Finding the biaxial strain in the (001) plane that gives ZrHfN2 (P4/mmm) the wanted Fermi velocity

We want the biaxial strain in the (001) plane at which ZrHfN2 (P4/mmm) has a Fermi velocity of 9.879 ×10⁵ m/s, to within 0.010 ×10⁵ m/s. To find it we run LDA in FLEUR at several settings. The atomic positions and cell shapes used here were obtained earlier with PBEsol. Runs are possible only at 0, +0.8, +1.6 and +2.4 %.

We start at 0 % and get 10.134 ×10⁵ m/s.
Because the first run already used an extreme setting and its value was too high, the search can only move in one direction. We tried +0.8 % next, which gives 10.041 ×10⁵ m/s.
From the last two runs, a straight line predicts the target at roughly +2.19 %. The nearest setting on offer is +2.4 %. It yields 9.873 ×10⁵ m/s.
That meets the target of 9.879 ×10⁵ m/s within the tolerance, so no further runs are needed.